In this example, the question is at which biaxial strain in the (001) plane the maximum zone-centre phonon frequency without LO shift of PtO2 (Pnnm) reaches 687.9 cm⁻¹, within 4.0 cm⁻¹. To answer it, we run calculations with r2SCAN in VASP. You cannot pick any value you like here. Runs are possible at -2.4, -1.2, 0, +1.2 and +2.4 %, and at no other settings.

At 0 %, the first run comes out at 709.4 cm⁻¹. Too high so far. One run is not enough to tell the direction, so the next calculation is at +2.4 %, giving 670.4 cm⁻¹.

Next, we draw a straight line through the last two points. It meets the target near +1.3 %, so we run at +1.2 %, the closest setting, and get 690.2 cm⁻¹. That is within the tolerance of the target, so the search is finished.

Below, each run from the steps above appears once, in the same order as in the text.

\begin{tabular}{lr}
\hline
strain (\%) & max. phonon at Γ, no LO shift (cm⁻¹) \\
\hline
0 & 709.4 \\
2.4 & 670.4 \\
1.2 & 690.2 \\
\hline
\end{tabular}